Question for this entry: which of the 12 crystals of space group Pm reaches a Debye temperature of 434.6 K (within 8.0 K)? Each candidate gets its own PET-OMat-S calculation in UPET. Listing the volume per atom of each candidate, taken from calculations done before:

```
candidate,volume per atom (Å³)
Ti3WSi2Ge2,15.528
Ta2VMoP4,15.191
Ni3Pt3SiGe2,13.798
AlGa3BiAs3,26.077
TaNb2W5C6,11.810
Co2NiPdGe4,14.181
Ni3PdSi4,12.870
CdHg5S6,26.830
GaB3Sb2AsP,17.642
Si2Ge3SnN8,12.549
Ni2PtRuSi2Ge2,14.208
ScAlGa4In2As8,25.889
```

I go by a trend among crystals of space group Pm: a larger volume per atom usually comes with a lower Debye temperature.

For CdHg5S6, the first candidate, the result is 178.1 K.

Below target. Next candidate: Ni3Pt3SiGe2, volume per atom 13.798 Å³, which is smaller. It gives 252.5 K.

The result is below the target, so I picked TaNb2W5C6, with a smaller volume per atom of 11.810 Å³. Result: 447.9 K.

The linear estimate from the last two results is a volume per atom of about 11.945 Å³. The closest remaining candidate is Si2Ge3SnN8, at 12.549 Å³, which gives 557.3 K.

With Si2Ge3SnN8 the result got further from the target, so the volume per atom alone does not decide it. To bring the value down I chose Ni3PdSi4, whose volume per atom of 12.870 Å³ is larger. Its result is 442.3 K.

That matches 434.6 K within tolerance, so I have my crystal.